At which biaxial strain in the (110) plane does the mean nearest-neighbour distance of TiRh (P4/mmm) reach 2.6238 Å, within 0.0040 Å? Calculations with PBE in CP2K 2026.2 answer the question. Calculations are available only at -3, -2, -1 and 0 %.

The first run, at 0 %, gives 2.7070 Å. So far the value is too high. It is known that stretching a crystal usually moves its atoms apart, and this points to -2 % as the next setting. The calculation there gives 2.6529 Å.

A straight line through the last two runs reaches the target at about -3.1 %. The nearest available setting is -3 %, which gives 2.6258 Å. This meets the target of 2.6238 Å within the tolerance, which ends the search.